The biaxial strain in the (0001) plane at which PtSnS4 (P-3m1) attains a given mean nearest-neighbour distance

Calculations with r2SCAN+rVV10 in the unnamed code serve to find the biaxial strain in the (0001) plane at which the mean nearest-neighbour distance of PtSnS4 (P-3m1) equals 2.478 Å within 0.001 Å. No settings other than -1, 0, +1 and +2 % were accessible to the calculations.

Starting at +2 %, the result is 2.496 Å. Since stretching a crystal usually moves its atoms apart and the present value is too high, +1 % is the natural next setting. It yields 2.487 Å. A linear estimate from the last two runs puts the target near 0.0 %. The closest setting available is 0 %, which gives 2.478 Å. This falls within the tolerance, which concludes the search.

The following table gives all runs in the order of their execution.

```
strain (%)  mean nearest-neighbour distance (Å)
2                                         2.496
1                                         2.487
0                                         2.478
```